We search for the pressure that brings the minimum direct gap of GaN (P6_3/mmc) to 1.468 eV. The tolerance is 0.005 eV. All runs use rVV10 in VASP. The settings available for runs are 0, 1.5, 3, 4.5 and 6 GPa, and no others.

At 3 GPa, the first run yields 1.404 eV. This is too low. One run does not show which way to go. A second run at 0 GPa gives 1.358 eV. A linear estimate from the last two runs points to about 7.2 GPa. We run at 6 GPa, the closest setting available. The result is 1.466 eV. This falls within the tolerance of the target value, 1.468 eV. The search ends after three runs.